# Locating the strain along [100] under uniaxial stress at which Si5Ge5SnC (Pm) reaches a target transverse strain

Target: a transverse strain of -0.554 % for Si5Ge5SnC (Pm), within 0.060 %. Variable: strain along [100] under uniaxial stress. Method: GFN1-xTB in tblite. The available settings are limited to -2, -1, +1 and +2 %.

The search begins at -2 %, with a result of 0.585 %. The last result was too high. Given that a crystal that is stretched in one direction usually shrinks across it, +1 % is chosen next. It yields -0.283 %. By a linear estimate the target lies at about +1.9 %. The next run is at the nearest available setting, +2 %: -0.555 %. The result lies within tolerance. Total: three runs.